Calculations with PBE in VASP are run on one candidate at a time to find which of 11 crystals of three elements has a maximum zone-centre phonon frequency without LO shift of 667.33 cm⁻¹, within 20.00 cm⁻¹. The table below gives the mean atomic mass of each candidate, which was already known before the search began.

```
candidate,structure,mean atomic mass (u)
Mg2AgPd,P4/mmm,65.72
CuInS2,P6_3/mmc,60.62
CaZnO2,P3m1,34.36
SrTiO3,P4mm,36.70
HfSiGe2,P-4m2,87.96
PdPtSi,half-Heusler,109.86
GeSnPb2,P3m1,151.44
Zn4BeSe5,I-4m2,66.54
KNbSe3,R3m,73.78
CrFeB8,P2/m,19.43
NiPdBi2,P-3m1,145.77
```

Among crystals of three elements, earlier results indicate that a higher mean atomic mass mostly goes with a lower maximum zone-centre phonon frequency without LO shift, so the search was steered by the mean atomic mass of each candidate.

1. The search starts with Mg2AgPd, whose maximum zone-centre phonon frequency without LO shift comes out at 270.43 cm⁻¹.
2. That result is too low, so the next candidate is a crystal with a lower mean atomic mass: CaZnO2, whose mean atomic mass is 34.36 u. It gives 498.83 cm⁻¹.
3. Since the value lies below the target, the search moves to a lower mean atomic mass and takes CrFeB8 (19.43 u), which yields 942.63 cm⁻¹.

For this search, the expected mean atomic mass lay between 19.43 u and 34.36 u, as indicated by the results so far and by the rule used to choose candidates. Since no untried candidate has a mean atomic mass in that window, the search was ended there. The closest value came from CaZnO2, at 498.83 cm⁻¹.